This exercise finds the share of Al replaced by Ga giving LiAlO2 (R-3m) a bulk modulus of 124 GPa, within 1 GPa. All runs are PBE calculations in the unnamed code. The choice of settings is limited to 0, 33.3, 66.7 and 100 %.

We start at 66.7 % and obtain 129 GPa. Since the value is too high and the direction is unknown, we try 100 %. This gives 124 GPa. The value is close enough to the target, so the search ends after two runs.